### Screening crystals that contain magnesium by formation energy

Among 9 crystals that contain magnesium, I looked for one with a formation energy of -0.44 eV/atom to within 0.06 eV/atom, running PBEsol in VASP on one candidate after the other. Earlier calculations give the volume per atom for every candidate, listed below.

```
candidate              volume per atom (Å³)
Mg2Cd2TeS3 (P3m1)                     25.85
CaMg2CdSe4 (Cm)                       28.64
MgCuP (P4/nmm)                        14.79
Mg2In4SbAs (Cc)                       24.56
Mg2Ge3Sn3O8 (Pm)                      14.14
Mg3AsH3 (Pm-3m)                       16.80
MgZnCd2O4 (Pmma)                      11.60
MgAlGa3CdO8 (R3m)                     10.77
MgHgSb (half-Heusler)                 26.24
```

Among crystals that contain magnesium, a larger volume per atom has mostly gone with a higher formation energy in earlier results, so the next candidate is chosen accordingly.

I started with Mg2Ge3Sn3O8 and got a formation energy of -1.57 eV/atom.

The last result lies below the target. Going to a larger volume per atom, the choice is Mg2In4SbAs with 24.56 Å³, giving -0.10 eV/atom.

The last result lies above the target. Going to a smaller volume per atom, the choice is Mg3AsH3 with 16.80 Å³, giving -0.05 eV/atom.

The result for Mg3AsH3 moved away from the target, against the rule of thumb, so the volume per atom is not all that matters here. The search goes on. To bring the value down, the next candidate has a smaller volume per atom: MgCuP (14.79 Å³). The result is -0.45 eV/atom.

That is within the tolerance, so this crystal is the one being looked for.